Finding a crystal with a chosen Young's modulus among crystals that contain aluminium

The aim is to find which of 13 crystals that contain aluminium has a Young's modulus of 235.77 GPa, to within 9.00 GPa. The Young's modulus is calculated with PET-OMAD-S in UPET 0.3.1, one candidate at a time. Values of the volume per atom for all candidates, obtained in earlier calculations, are collected in the table below.

\begin{tabular}{lr}
\hline
candidate & volume per atom (Å³) \\
\hline
AlInO3 (P6\_3/mmc) & 10.9 \\
BeAl2Rh3 (P-3m1) & 12.3 \\
Al2Ga4AsP2N3 (C2) & 15.3 \\
AlGaIn2Sb2As2 (Pm) & 28.5 \\
Al3In2As5 (R3m) & 24.9 \\
LuYAl6 (P4/mmm) & 18.5 \\
AlIn5P6 (P31m) & 24.5 \\
HfTaAlC (P-3m1) & 15.2 \\
AlIn4Sb4As (R-3m) & 25.5 \\
LiAlS2 (I-42d) & 19.5 \\
ZrHfAl4C5 (R3m) & 11.8 \\
AlCo (CsCl type) & 11.2 \\
AlW2N3 (P3m1) & 11.2 \\
\hline
\end{tabular}

In earlier results for crystals that contain aluminium, a lower Young's modulus was mostly found where the volume per atom was larger. This relation, limited to crystals that contain aluminium, is used to select candidates.

First, AlW2N3 is calculated, giving a Young's modulus of 187.38 GPa. Too low, so the search moves to a smaller volume per atom. AlInO3, at 10.9 Å³, yields 234.87 GPa. The crystal sought has therefore been found, after two runs.